The question addressed here is what share of Ru replaced by V gives IrRu3O8 (P2/m) a volume per atom of 10.104 Å³, to within 0.020 Å³. Each step is a calculation with LDA, carried out in the unnamed code. The available settings are limited to 0, 33.3, 66.7 and 100 %.

The search begins at 33.3 %, which yields 9.958 Å³. This is too low, and a single run does not show which direction to take, so a second run is made at 66.7 %. It gives 9.783 Å³. The last two runs, joined by a straight line, point to about 5 %. Taking the nearest available setting, 0 %, gives 10.097 Å³. The result falls within the tolerance, which completes the search.